To find the strain along [100] under uniaxial stress at which CaZn2Cu3 (Cmmm) has a uniaxial stress of −2.877 GPa within 0.300 GPa, runs at several settings are calculated with r2SCAN in VASP 6.6.1. Calculations are available only at -3, -1.5, +1.5 and +3 %.

At +3 %, the first calculation gives 2.400 GPa. The value found up to this point is too high. More stretching needs more tensile stress, so the search moves to +1.5 %, where the result is 1.151 GPa. A linear estimate from the two latest runs gives about −3.3 %. Running at −3 %, the closest available setting, yields −2.995 GPa. Since the value is now within the tolerance, no further runs are needed. The search took three runs in all.